## Locating the pressure at which FeS2 (Pnnm) reaches a set lattice parameter a

Target: a lattice parameter a of 4.2770 Å for FeS2 (Pnnm), give or take 0.0060 Å. The setting to find is the pressure. Calculations are done with PBEsol in SIESTA 5.4.2. The available settings are 0, 5, 10 and 15 GPa. There are no runs at any other setting.

First run, at 0 GPa: 4.3946 Å. The value so far is too high. Since pressure usually shortens the lattice parameters, the next setting to try is 5 GPa, on the side that this points to. It gives 4.3491 Å. Draw a straight line through the last two points: it hits the target near 12.9 GPa. We take 15 GPa, the closest setting, and get 4.2743 Å. That meets the target of 4.2770 Å within the tolerance, which ends the search.